Screening crystals of two elements for a wanted value of minimum direct gap

Problem: which of 14 crystals of two elements has a minimum direct gap of 0.811 eV, within 0.200 eV? I calculate the minimum direct gap with PBE+D4 in VASP, one candidate at a time.

I use the known mean atomic mass of the candidates, given in the following table.

```
candidate,structure,mean atomic mass (u)
SiC,R3m,20.05
Bi2Te3,R-3m,160.15
AlSb,zinc blende,74.37
Bi2Se3,R-3m,130.97
CdTe,zinc blende,120.00
Rb2S,antifluorite,67.67
NaBr,rock salt,51.45
CdSe,wurtzite,95.69
AgI,P4/nmm,117.39
AlN,zinc blende,20.49
AlN,wurtzite,20.49
Cu2O,Pn-3m,47.70
BN,zinc blende,12.41
MgO,rock salt,20.15
```

I choose using a trend from earlier results for crystals of two elements: where the mean atomic mass is higher, the minimum direct gap is mostly smaller. First I calculate BN: 8.848 eV. The result is above the target. Next I try Bi2Te3, whose mean atomic mass is higher (160.15 u), and obtain 0.256 eV. To bring the value up I need a lower mean atomic mass, so I calculate Bi2Se3 (130.97 u) and find 0.149 eV. The value for Bi2Se3 moved the wrong way. The mean atomic mass is clearly not the only thing that counts, and I continue. To bring the value up I need a lower mean atomic mass, so I calculate AgI (117.39 u) and find 1.245 eV. Linear estimate: a mean atomic mass of about 122.77 u. Among the remaining crystals CdTe is closest, with 120.00 u, and I find 0.721 eV. This is the crystal I was looking for, found after five runs.